Pb2SO5 (C2/m): minimum direct gap against biaxial strain in the (001) plane

Aim: find the biaxial strain in the (001) plane at which Pb2SO5 (C2/m) has a minimum direct gap of 3.19 eV, within 0.01 eV, using PBE in Quantum ESPRESSO. The only available settings are -1, 0, +1 and +2 %.

The search starts at 0 %, which gives 3.25 eV. Too high. One run gives no direction, so the second is at +2 %, giving 3.19 eV. With this result inside the tolerance, the search is complete.